Searching films that contain cadmium for a chosen electron affinity

To find which of 14 films that contain cadmium reaches an electron affinity of 3.977 eV, to within 0.040 eV, the candidates go through WC calculations in SIESTA 5.4.2 one at a time. All geometries had first been relaxed with PBEsol, a different method from the one used here.

The following table lists the band gap of the candidates, known from earlier calculations.

```
candidate           crystal structure    film  band gap (eV)
ZnCd2SeS2(100)                   Imm2   4.1 Å            2.5
CdSe2O5(001)                     C2/c  13.1 Å            3.0
MgCdTe2(11-20)                   P3m1   4.6 Å            2.9
MgCd4Te2Se3(11-20)                R3m   8.8 Å            1.7
CdSnP2(11-20)                    P3m1   6.2 Å            0.2
ZnCd3Se3S(010)                     Cm  10.4 Å            1.7
CdSnTe2(11-20)                   R-3m   4.4 Å            0.8
CdSbS2Br(010)                    C2/m   3.9 Å            2.5
ZnCdHgTe3(010)                   Imm2   4.5 Å            2.0
ZnCd2Te2Se(11-20)                P3m1   4.4 Å            2.3
CaCd2As2(11-20)                 P-3m1   8.7 Å            0.6
MgCdSeS(11-20)                    R3m   4.2 Å            2.9
Cd3Te2Se(100)                    Imm2   6.8 Å            1.7
CdHgTeS(11-20)                   P3m1   6.5 Å            1.7
```

Within films that contain cadmium, earlier results link a larger band gap to a smaller electron affinity in most cases. That link steers the choice.

Calculated first, CdSnP2(11-20) yields an electron affinity of 5.099 eV. Since the result is too high, the search turns to ZnCdHgTe3(010), whose band gap is larger at 2.0 eV. Its result is 3.249 eV. Since the result is too low, the search turns to CdSnTe2(11-20), whose band gap is smaller at 0.8 eV. Its result is 4.028 eV. The value is above the target, so the next choice is MgCd4Te2Se3(11-20), with a larger band gap of 1.7 eV, and it gives 3.963 eV. This crystal meets the target, and the search stops here.